Candidates from a set of 8 crystals of space group I-4 are calculated in turn, with r2SCAN+rVV10 in VASP, until one has a minimum direct gap within 0.05 eV of 1.35 eV.

For each candidate, the formation energy is already available from previous calculations.

```
candidate,formation energy (eV/atom)
Na2AlGaS4,-1.322
AlGaAg2S4,-0.808
AlGaAu2S4,-0.616
Ga2HgSe4,-0.589
Ga2HgS4,-0.724
ZnCuAgSiSe4,-0.433
CuAgHgSiSe4,-0.314
Ga2HgTe4,-0.344
```

Earlier results for crystals of space group I-4 show that those with a higher formation energy mostly have a smaller minimum direct gap. This guides the choice.

The search starts with Ga2HgS4, which gives 2.07 eV. A value above the target calls for a higher formation energy. The choice is Ga2HgSe4, whose formation energy is −0.589 eV/atom, and its result is 1.38 eV. This crystal fulfils the condition. The search ends after two runs.